The aim is the share of Al replaced by Ga giving BaAl2O4 (P6_322) a density of 4.220 g/cm³, within 0.050 g/cm³, found by HSE06 calculations in the unnamed plane-wave code. Results are available solely for 0, 25, 50, 75 and 100 %.

Initially, at 0 %, the value is 4.062 g/cm³. With the first run at the end of the range already too low, the remaining candidates lie on one side. Of these, 25 % comes next and gives 4.324 g/cm³. The target of 4.220 g/cm³ lies between the results for the adjacent settings 0 % and 25 %, neither of which is within the tolerance. The search therefore ends without a match. The nearest result, 4.324 g/cm³, belongs to 25 %, and linear interpolation places the target at about 15 %.